**Screening crystals of space group R3m that contain iodine for a given Young's modulus**

Among 8 crystals of space group R3m that contain iodine, we look for one with a Young's modulus of 16 GPa, within 2 GPa. Each candidate is calculated in turn with MACE-MPA-0 in MACE 0.3.16.

The table lists the mean nearest-neighbour distance of every candidate, taken from earlier calculations.

```
candidate  mean nearest-neighbour distance (Å)
KTiPI                                   2.7976
CaZrPI                                  2.7825
Zr2Fe2AsI                               2.5158
CuAgIBr                                 2.5943
RbLuAsI                                 3.0650
BaZrPI                                  2.8938
LiGaAsI                                 2.5620
Ni3Sn2IN                                2.1484
```

Within crystals of space group R3m that contain iodine, earlier results link a larger mean nearest-neighbour distance to a lower Young's modulus in most cases. This points the search to the next candidate.

The calculation for BaZrPI, the first candidate, gives 47 GPa.

This is too high, so a crystal with a larger mean nearest-neighbour distance is next: RbLuAsI, with 3.0650 Å. It gives 17 GPa.

That settles the search: this crystal is the one wanted.